The aim was to find which of 10 crystals that contain scandium had a density of states near the Fermi level of 0.358 states/eV per atom, within 0.020 states/eV per atom. The density of states near the Fermi level was calculated with WC in GPAW for one candidate at a time. Before these calculations, the structures were relaxed with PBEsol. The candidates are listed below together with their mean atomic mass, which was known in advance.

| candidate | structure | mean atomic mass (u) |
|---|---|---|
| ScAl | CsCl type | 36.0 |
| Sc2Hf2Al3 | P6/mmm | 75.4 |
| Sc2BC2 | I4/mmm | 24.9 |
| ScHfFe4 | F-43m | 74.5 |
| ScVGe4 | F222 | 64.4 |
| ScTi2FeO6 | R3 | 29.3 |
| ScRuBi2O6 | R3 | 66.0 |
| Sc2Ta2Al3 | P6/mmm | 76.1 |
| ScCu | CsCl type | 54.3 |
| ScTiO3 | R3c | 28.2 |

Among crystals that contain scandium, a higher mean atomic mass had been found mostly to go with a higher density of states near the Fermi level in earlier results. The search made use of this trend. ScAl was calculated first, and its density of states near the Fermi level was found to be 0.402 states/eV per atom. As the value exceeded the target, the next candidate was ScTi2FeO6, whose mean atomic mass was lower at 29.3 u. The result was 0.371 states/eV per atom. With this result the search was complete, as the crystal met the target.